To find the biaxial strain in the (001) plane at which ZrHf3O8 (P-42m) has a volume per atom of 10.76 Å³ (within 0.02 Å³), I ran a series of r2SCAN calculations in the unnamed plane-wave code. Please keep in mind that only -2.25, -1.5, -0.75 and 0 % can be computed. Intermediate settings are not accessible.

At 0 %, the calculation gives 11.15 Å³. At this point the result is too high. It is known that stretching a crystal usually gives it more volume, so the search moves to −1.5 %. This gives 10.89 Å³. A straight line through the last two runs reaches the target at about −2.25 %. The nearest available setting is −2.25 %, which gave 10.77 Å³. This meets the target within the tolerance. The search is complete after three runs.